The question is at which pressure the lattice parameter a of GeSn2C (P-4m2) reaches 3.81 Å, within 0.01 Å. I answer it with LDA calculations in SIESTA 5.4.2. The protocol allows runs at 0, 2, 4 and 6 GPa and at no other settings.

My first calculation is at 0 GPa, with a result of 3.91 Å. The result so far is too high. Since pressure usually shortens the lattice parameters, I move to 2 GPa, which gives 3.87 Å. The value moved toward the target without reaching it, so I continue to 6 GPa. It gives 3.82 Å. The result lies within the tolerance. I end the search after three runs.